# Screening crystals that contain indium for a wanted value of band gap

Here I look among 10 crystals that contain indium for one with a band gap of 1.87 eV within 0.07 eV, calculating each candidate in turn with LDA in CP2K 2026.2. All structures were first relaxed with PBEsol, and I used them as they were.

For every candidate the mean atomic mass is known beforehand:

```
candidate   structure  mean atomic mass (u)
Al4InAs2P3       Imm2                  46.6
YSc2InN4          R3m                  43.7
Cr4InAgSe8      F-43m                  75.9
Al2Ga3InN6         Cm                  38.5
In2Cd3GeO8         Cm                  54.8
AlIn2Sb2P          Cm                  88.5
InAlSb2            Cm                  96.3
AlIn3N4          P3m1                  53.4
Al2InN3        Cmc2_1                  35.1
Al2GaInN4        Pmm2                  36.8
```

I choose using a trend from earlier results for crystals that contain indium: where the mean atomic mass is higher, the band gap is mostly smaller.

1. The first candidate is InAlSb2. Its band gap is 0.00 eV.
2. Since that falls short, I pick Al4InAs2P3, with the lower mean atomic mass of 46.6 u. Its result is 1.25 eV.
3. The value is too low, so the next candidate is Al2GaInN4, with a lower mean atomic mass of 36.8 u. It yields 1.83 eV.

This is the crystal I was looking for, found after three runs.